**Finding the biaxial strain in the (0001) plane that gives ZnSe (wurtzite) a chosen minimum direct gap**

Using VASP 6.6.1 with PBEsol, we search for the biaxial strain in the (0001) plane at which ZnSe (wurtzite) reaches a minimum direct gap of 1.257 eV, within 0.006 eV. Calculations are available only at the following settings: -1, 0, +1 and +2 %.

We start at 0 % and obtain 1.275 eV. The value is too high. Since one run cannot tell us in which direction to move, we try a second setting, -1 %, and obtain 1.279 eV. The last step went the wrong way, so the next run is at +1 %, on the other side. It gives 1.258 eV. This meets the target. At +1 % the value is 1.258 eV, and the search took three runs.